Which of 8 crystals that contain sulfur has a formation energy of -0.184 eV/atom, to within 0.030 eV/atom? To answer this, candidates are calculated one after another with PBE, using VASP.

The mean atomic mass of each candidate is already known and is listed in the following table.

```
candidate          mean atomic mass (u)
Cd5Te4S (R3m)                     110.5
BaSrGe2S6 (P-6m2)                  56.3
TaCrS2O2 (Cmmm)                    54.8
MgS2 (R-3m)                        29.5
HfW3S4O4 (Cmmm)                    76.9
Cd3Ge3Te5S (Pmmm)                 102.1
VCuSO2 (P4/mmm)                    35.7
HfSn3TeSe2S5 (P1)                  81.7
```

Among crystals that contain sulfur, earlier results indicate that a higher mean atomic mass mostly goes with a higher formation energy. The selection of candidates is guided accordingly.

The search started from HfSn3TeSe2S5, for which the calculated formation energy is -0.545 eV/atom.

As the value is too low, the search moved to a higher mean atomic mass, taking Cd3Ge3Te5S (102.1 u). The outcome was -0.187 eV/atom.

This crystal is therefore the one sought, and the search is concluded after two runs.